# Finding the biaxial strain in the (010) plane at which Li5AgCl6 (C2/m) has the desired strain normal to the plane

This search concerns Li5AgCl6 (C2/m): which biaxial strain in the (010) plane brings its strain normal to the plane to 1.2 %, within 0.2 %? Each run is a calculation with LDA in VASP 6.6.1. The available settings are limited to -2, -1, +1 and +2 %, and no runs can be made at other values.

The initial run at -2 % gives a value of 1.8 %.
The value obtained is too high. Physically, a crystal that is stretched in a plane usually gets thinner across it. The search accordingly proceeds to +1 %, with a result of -0.8 %.
The last two runs, joined by a straight line, point to about -1.3 %. At -1 %, the nearest setting available, the result is 0.8 %.
No setting meets the tolerance. The target of 1.2 % lies between the results for -2 % and -1 %, which are neighbouring settings, but neither result is close enough. The closer of the two is -1 %, with 0.8 %. A straight line between the two results reaches the target at about -1.4 %.